The task is to find, among 12 crystals that contain barium, a crystal with an elastic constant C13 of 102 GPa within 3 GPa. We use MACE-MPA-0 in MACE 0.3.16 and treat the candidates one by one.

Previous calculations provide the volume per atom of all candidates, and the following table summarizes them.

| candidate | volume per atom (Å³) |
|---|---|
| Ba2TiMnO6 (P4/mmm) | 12.9 |
| BaLi4Se2I2 (P4/mmm) | 30.8 |
| BaTiO3 (R3m) | 13.5 |
| BaNb2SnO6 (P4/mmm) | 14.1 |
| BaSrVSnO6 (P3m1) | 15.6 |
| Ba2CeSnO6 (P4/mmm) | 16.2 |
| BaZrHfSnO6 (R3m) | 15.2 |
| Ba4BiPO (I4mm) | 35.6 |
| BaZn2AsP (P3m1) | 23.7 |
| Ba2VSbO6 (P4/mmm) | 14.0 |
| Ba3ZrSn2O9 (P-3m1) | 14.9 |
| Ba2TaAsO6 (P4/mmm) | 14.6 |

The choice of the next candidate follows a trend seen in earlier results for crystals that contain barium: a larger volume per atom mostly comes with a lower elastic constant C13.

For BaLi4Se2I2, our first candidate, the calculation yields 14 GPa. Too low a value calls for a smaller volume per atom. With 12.9 Å³, Ba2TiMnO6 fits, and its calculation yields 101 GPa. The crystal therefore satisfies the condition, and the search stops here.